Crystals that contain iodine: looking for a chosen band gap

The aim is to find, among 14 crystals that contain iodine, one whose band gap is 5.476 eV to within 0.200 eV. Each candidate is calculated in turn with HSE03, using VASP. The crystal structures used here had been relaxed beforehand with PBEsol. The following table gives the known mean atomic mass of each candidate.

```
candidate      structure  mean atomic mass (u)
CsKICl            P4/mmm                    84
Na6ICl5             Cmmm                    37
Ag6ICl5             Cmmm                    79
CuI          zinc blende                    95
In4PbI6             Pbam                   130
LaSc2S4I          P4/mmm                    60
NaIO3              P2_13                    40
Cs2SnPbI5Br         Pmmm                   131
CsRbHfI6           F-43m                   129
Cd2AsI               R3m                   107
CsRbZrI6           F-43m                   119
GaI3O9              P6_3                    46
Cu4I3Cl               Cm                    84
Na4IBr3O12            R3                    33
```

In earlier results for crystals that contain iodine, the ones whose mean atomic mass is higher mostly have a band gap that is smaller, so the mean atomic mass is a useful guide here.

We start with CsRbZrI6, which gives a band gap of 2.364 eV.

Too low a value calls for a lower mean atomic mass. The candidate LaSc2S4I, with 60 u, is calculated next and gives 1.333 eV.

The result for LaSc2S4I moved away from the target, against the rule of thumb, so the mean atomic mass is clearly not all that counts. We carry on with the search. With the result too low, Na4IBr3O12 is chosen for its lower mean atomic mass of 33 u. It returns 5.386 eV.

This crystal meets the requirement, which finishes the search after three runs.